Our aim is a mean nearest-neighbour distance of 2.055 Å for Mg2ZnSnO4 (I4mm), within 0.001 Å. The setting to vary is the pressure, and each run is a PBEsol calculation in VASP. Runs can be done at 0, 2, 4 and 6 GPa, but not at any setting in between or beyond.

A first calculation at 0 GPa yields 2.073 Å.
So far the value is too high. Since pressure usually brings the atoms closer together, the next setting to try is 4 GPa, which gives 2.061 Å.
Drawing a straight line through the last two points puts the target near 6.0 GPa, so we run at 6 GPa, the closest setting available, and get 2.055 Å.
This result is close enough, so no further runs are needed.